Identification of a crystal with a specified mean nearest-neighbour distance among crystals that contain iodine

The aim is to identify which of 16 crystals that contain iodine has a mean nearest-neighbour distance of 3.5416 Å, within 0.0500 Å. The mean nearest-neighbour distance is calculated for one candidate at a time with PBE in Quantum ESPRESSO.

The mean atomic mass of each candidate is already known and is listed below.

```
candidate          mean atomic mass (u)
TlI (zinc blende)                 165.6
TlAgI2 (P4/mmm)                   141.5
KCaI3 (P4/mbm)                     92.0
CsTlIBr (P4/mmm)                  136.0
MgCuPI (P4/mmm)                    61.4
Na3SI (R3m)                        45.6
RbLi2I3 (Immm)                     80.0
CsTlI2 (P4/mmm)                   147.8
KTlI2 (P4/mmm)                    124.3
Na4HI3 (Pm-3m)                     59.2
Li2IBr (R3m)                       55.2
SrPbPI (Pmm2)                     113.2
K4I2O (I4/mmm)                     60.9
LiNiIO6 (P312)                     32.1
LiI (NiAs type)                    66.9
TlI (CsCl type)                   165.6
```

Earlier results for crystals that contain iodine show that those with a higher mean atomic mass mostly have a larger mean nearest-neighbour distance. This is used to guide the choice of candidates.

1. Starting with MgCuPI, a value of 2.7405 Å was obtained.
2. To bring the value up, the next pick had a higher mean atomic mass. It was CsTlIBr, whose mean atomic mass was 136.0 u, and the result was 3.5740 Å.

The result lies within the tolerance, and the crystal is taken as the one that was looked for.